# Matching a desired Debye temperature among crystals of three elements

Among 14 crystals of three elements, the search looks for one whose Debye temperature comes to 942.6 K, give or take 20.0 K, calculating candidates one by one with r2SCAN in VASP 6.6.1.

For every candidate, the mean atomic mass is known in advance and given in the following table.

```
candidate,mean atomic mass (u)
AlInP2 (P-4m2),51
In2AsN (P-4m2),80
In2AsP (R3m),84
BaMg2Bi2 (P-3m1),121
In3P2N (P3m1),70
GaInN2 (Cm),53
Ca2SeS (P4/mmm),48
AlIn2P3 (I-4m2),58
InAlN2 (P-4m2),42
Si6Ge5C (P31m),45
Sc3InN4 (P4/mmm),38
Mg8Si3Ge (Pm-3m),29
Mg2SiO4 (spinel),20
KCaF3 (cubic perovskite),27
```

For crystals of three elements, previous calculations show that those with a higher mean atomic mass usually have a lower Debye temperature, and the search makes use of this trend.

The calculation begins with In2AsN and returns 275.0 K. That is too low, so the next candidate should have a lower mean atomic mass: Mg2SiO4, with 20 u. It gives 949.6 K. This is within the tolerance of the target value, so this crystal is the answer.